Control of pressure in Al2O3 (corundum) by uniaxial strain along x

The task is to determine the uniaxial strain along x at which the pressure of Al2O3 (corundum) reaches 8.55 GPa, within 0.30 GPa. This is addressed by calculations with LDA in the unnamed code. Only the following settings can be evaluated: -3, -2.25, -1.5 and -0.75 %.

The starting point is -0.75 %. The result there is 2.00 GPa. With the result too low, the next setting is chosen on the side indicated by physics: stretching a crystal lowers the pressure in it. The run at -2.25 % returns 6.26 GPa. Drawing a straight line through the two most recent results gives an estimate of about -3.06 %. At -3 %, the nearest setting available, the value is 8.53 GPa. This is within tolerance. The setting -3 %, giving 8.53 GPa, is therefore accepted after three runs.